Screening crystals that contain rubidium by band gap

To find which of 17 crystals that contain rubidium comes within 0.3 eV of a band gap of 8.2 eV, I ran r2SCAN in VASP for one candidate at a time. The candidates and their known mean atomic masses are as follows.

```
candidate,structure,mean atomic mass (u)
RbKBa5Sr,Amm2,112.35
Rb2TeI6,Fm-3m,117.77
RbHf2AlO6,P4/mmm,56.54
CsRbAs2O4,Pmc2_1,54.03
Rb2WI6,Fm-3m,124.02
Cs3RbAu4,Im-3m,159.01
RbTlO2,R-3m,80.46
Rb3SbBr6,Fm-3m,85.76
RbGa6Au4,P-6m2,117.43
Rb2CuPbBr6,Fm-3m,92.11
Rb2PdF6,Fm-3m,43.48
RbBr,rock salt,82.69
Rb2KInF6,Fm-3m,43.88
Rb2InAgCl6,Fm-3m,60.63
Rb2S3,Cmc2_1,53.42
RbKWCl6,F-43m,57.90
RbAlF4,Pmmn,31.41
```

Among crystals that contain rubidium, a higher mean atomic mass has mostly gone with a smaller band gap in earlier results. That guided the choice here.

For CsRbAs2O4, the first candidate, the result is 4.2 eV. Since the value is too low, the next choice is RbAlF4, whose mean atomic mass is lower at 31.41 u. The result is 8.2 eV. That meets the target of 8.2 eV, and the search stops after two runs.